## Searching crystals of space group R32 for a target maximum zone-centre phonon frequency without LO shift

A maximum zone-centre phonon frequency without LO shift of 379.49 cm⁻¹ is wanted, within 20.00 cm⁻¹. The candidates are 11 crystals of space group R32. Each is calculated in turn, with SevenNet-0 in SevenNet 0.13.0. Values of mean nearest-neighbour distance from earlier calculations are available for all candidates. They are shown here.

```
candidate   mean nearest-neighbour distance (Å)
LaYSc2O6                                 2.1388
NaLiNb2S6                                2.4826
La2ZrPbO6                                2.1961
ZrTi2PbO6                                2.0621
SrHfGa2O6                                2.0186
NaLiNb2Se6                               2.6243
CeIn2PbO6                                2.1851
ZnSiO3                                   1.8537
LaDyAl2O6                                2.0023
LuAl2BiO6                                1.9835
HfAl2PbO6                                1.9824
```

Earlier results are available for crystals of space group R32. They show that those with a larger mean nearest-neighbour distance mostly have a lower maximum zone-centre phonon frequency without LO shift, and the candidates are chosen accordingly. For ZrTi2PbO6, taken first, a maximum zone-centre phonon frequency without LO shift of 584.49 cm⁻¹ is found. Too high a value is found. Next comes La2ZrPbO6, whose mean nearest-neighbour distance is larger, at 2.1961 Å. The result is 667.03 cm⁻¹. Against the rule of thumb, La2ZrPbO6 led away from the target. Clearly, the mean nearest-neighbour distance does not decide everything. Further candidates are tried. As the result exceeds the target, the next candidate has a larger mean nearest-neighbour distance. NaLiNb2Se6 (2.6243 Å) yields 252.07 cm⁻¹. The target is placed at a mean nearest-neighbour distance of about 2.4928 Å by a straight line. The nearest candidate left is NaLiNb2S6, with 2.4826 Å. It gives 390.27 cm⁻¹. This is the crystal that was looked for, and the search ends.